**Screening crystals of four elements for a specified bulk modulus**

Among 11 crystals of four elements, we seek a bulk modulus of 69 GPa, within 1 GPa. Each trial is one PBE+D4 calculation in CP2K.

Start from formation energy, known for each candidate from earlier calculations.

```
candidate     structure  formation energy (eV/atom)
AlGaTeSe           P3m1                     −0.4845
AlGaSbAs            R3m                     −0.1829
AlIn2Sb2P          P3m1                     −0.1155
BaInIO2            Cmcm                     −1.9438
Bi2Sb2Te3Se3         Pm                     −0.2563
In4SbAsP2         P-4m2                     −0.1274
Al3GaSb3P          Amm2                     −0.1717
BaCa2BiN         P4/mmm                     −0.8677
Al3BSb2As2         Amm2                      0.0181
Al3SbAsP             Cm                     −0.3426
AlIn2Sb2N          P3m1                      0.0636
```

Use the trend found earlier for crystals of four elements: a higher formation energy mostly means a higher bulk modulus.

1. Candidate 1 is BaInIO2, which gives 34 GPa.
2. Since the value is too low, Al3SbAsP follows, its formation energy being higher at −0.3426 eV/atom. It yields 70 GPa.

This is the crystal sought, found after two runs.